Setting biaxial strain in the (0001) plane so that Ge7Sn (P3m1) has the wanted mean nearest-neighbour distance

Question: at which biaxial strain in the (0001) plane does the mean nearest-neighbour distance of Ge7Sn (P3m1) reach 2.5060 Å, within 0.0004 Å? Answered with GFN1-xTB calculations in tblite. Calculations can be done at -1.5, 0, +1.5 and +3 % only.

Initial setting 0 % gives 2.5032 Å.

The value so far is too low. Since stretching a crystal usually moves its atoms apart, the next setting is +3 %, which gives 2.5061 Å.

That lies close enough to the target of 2.5060 Å, and the search stops here after two runs.

Interpolated, the setting for exactly 2.5060 Å is about +2.90 %.